Search among 12 crystals that contain yttrium for a maximum zone-centre phonon frequency without LO shift of 122 cm⁻¹ within 20 cm⁻¹, calculating one candidate at a time with PBEsol in VASP.

Mean nearest-neighbour distance for each candidate, from earlier calculations:

| candidate | structure | mean nearest-neighbour distance (Å) |
|---|---|---|
| YScIn2N4 | Pmmm | 2.299 |
| Y3InN4 | I4/mmm | 2.387 |
| Y3HfN4 | Cmmm | 2.325 |
| YCuS2 | P-4m2 | 2.395 |
| YNbCd2O6 | Fm-3m | 2.169 |
| YGaN2 | R-3m | 2.249 |
| YTe | WC type | 3.075 |
| YAg | CsCl type | 3.101 |
| YMg2 | P6/mmm | 3.084 |
| YScIn2N4 | P4mm | 2.260 |
| YPt3 | Cu3Au type | 2.873 |
| CsY2AsC | P4mm | 2.708 |

In earlier results for crystals that contain yttrium, the maximum zone-centre phonon frequency without LO shift is mostly lower when the mean nearest-neighbour distance is larger. This is used to pick candidates.

Run 1 is YPt3, with maximum zone-centre phonon frequency without LO shift at 204 cm⁻¹. This is too high, so a crystal with a larger mean nearest-neighbour distance is taken next: YTe, whose mean nearest-neighbour distance is 3.075 Å. It gives 183 cm⁻¹. The result is too high, so YAg follows, its mean nearest-neighbour distance larger at 3.101 Å. Result 124 cm⁻¹. Done: YAg gives 124 cm⁻¹, in three runs.